The target is a surface energy of 1.1 J/m², with a tolerance of 0.1 J/m². We compute candidates from 9 films that contain indium one after the other, using PET-OMAD-S in UPET 0.3.1. The following table gives the mean nearest-neighbour distance of the candidates, as obtained in earlier calculations.

```
candidate           crystal structure    film  mean nearest-neighbour distance (Å)
Sc2InN3(001)                     Immm   9.6 Å                               2.1393
Al2GaIn3As3P3(010)                 Cm  12.3 Å                               2.4176
Ga4InSb2As3(010)                   Cm   4.2 Å                               2.4762
Al5InAs6(010)                      Cm  18.3 Å                               2.4602
AlIn4P5(100)                     Imm2   6.2 Å                               2.4577
In3Ni2(0001)                    P-3m1  16.1 Å                               2.6129
In3SbAs2(11-20)                  P3m1   6.6 Å                               2.6650
ScInN2(010)                      Cmmm   4.6 Å                               2.1866
GaIn2AsP2(010)                   Imm2   8.3 Å                               2.4698
```

Among films that contain indium, a larger mean nearest-neighbour distance has mostly gone together with a lower surface energy in earlier results, and the search makes use of this.

The first candidate is AlIn4P5(100), and its surface energy comes out as 0.8 J/m².

The result lies below the target. We move to a smaller mean nearest-neighbour distance and choose Al2GaIn3As3P3(010) (2.4176 Å), which yields 0.7 J/m².

For Al2GaIn3As3P3(010) the value moves the wrong way. The mean nearest-neighbour distance guides the search only in part, and we continue. To raise the result, we pick ScInN2(010), whose mean nearest-neighbour distance is smaller at 2.1866 Å. The calculation gives 1.1 J/m².

That is within the tolerance, so the search has found its crystal.